At which biaxial strain in the (11-20) plane does SiGe (P6_3mc) have a mean nearest-neighbour distance of 2.333 Å? Tolerance 0.003 Å. Runs use PET-OMAD-S in UPET. We can compute at -4.5, -3, -1.5 and 0 % and at no other settings.

First calculation at 0 % gives 2.392 Å.

So far the value is too high. We know that stretching a crystal usually moves its atoms apart. That points to -3 %, which gives 2.348 Å.

By a straight line through the last two points, the target lies at about -4.0 %. The run at -4.5 %, the closest setting available, gives 2.332 Å.

The result is within the tolerance. The search is finished after three runs.

All runs so far, in the order they were made:

```json
[
  {"strain (%)": 0, "mean nearest-neighbour distance (Å)": 2.392},
  {"strain (%)": -3, "mean nearest-neighbour distance (Å)": 2.348},
  {"strain (%)": -4.5, "mean nearest-neighbour distance (Å)": 2.332}
]
```